This search looked for a crystal among 13 crystals of three elements whose elastic constant C44 was 27 GPa to within 5 GPa. Each candidate was calculated separately with PBE in the unnamed code.

The following values of volume per atom, one per candidate, came from earlier calculations.

```
candidate                  volume per atom (Å³)
Al2CoNi (Heusler)                          11.9
Ge3Sn3P8 (R-3m)                            22.2
La2Si2O7 (Fd-3m)                           11.6
BaPbO3 (cubic perovskite)                  16.5
AlBSb2 (R3m)                               24.1
MnFeNi6 (Fm-3m)                            11.3
MgGa2As2 (R-3m)                            22.0
InAlSb2 (R3m)                              33.2
SrLiN (P4_2/mmc)                           18.2
TiAlRu2 (Heusler)                          14.1
Ag3SI (R3)                                 24.1
TaNb2N3 (P-6m2)                            10.9
Ge3Sn3P8 (R3)                              23.0
```

In earlier results for crystals of three elements, a lower elastic constant C44 was mostly found where the volume per atom was larger. This trend guided the search.

The search began with Ge3Sn3P8 (R-3m), whose elastic constant C44 came out as 8 GPa.

Since the last result fell short of the target, SrLiN was tried next, as its volume per atom of 18.2 Å³ was smaller. It gave 24 GPa.

This crystal was accepted as the one sought, which ended the search.